At what pressure does the band gap of Ga2B2AsN3 (Pmm2) equal 0.872 eV to within 0.020 eV? This is determined by rev-vdW-DF2 calculations in VASP 6.6.1. The set of permitted settings is restricted to 0, 2, 4, 6 and 8 GPa.

The first run, at 0 GPa, gives 1.197 eV. With 4 GPa, the next run gives 0.934 eV. This setting was chosen because the first run, made at the outermost available setting, gave a value above the target, which leaves settings on one side only. The last step fell short of the target. A run further along, at 6 GPa, yields 0.873 eV. The result lies within the tolerance, so the search ends here.